The aim was to find the biaxial strain in its plane at which WTeSe (single layer) has a mean nearest-neighbour distance of 2.6595 Å, to within 0.0020 Å, using MACE-MPA-0 calculations in MACE 0.3.16. Calculations are available only at 0, +1.2, +2.4 and +4.8 %, so the answer is limited to these settings.

The first run, at 0 %, gives 2.6233 Å. It is known that stretching a crystal usually moves its atoms apart. As the value so far is too low, the search turned to +2.4 %, where the result was 2.6399 Å. A straight line through the last two runs reaches the target at about +5.2 %. The nearest available setting is +4.8 %, which gives 2.6586 Å. The result falls within the tolerance, so no further runs are needed. In total the search took three runs.

All of these runs are collected in the following table in the order in which they were carried out.

```
strain (%),mean nearest-neighbour distance (Å)
0,2.6233
2.4,2.6399
4.8,2.6586
```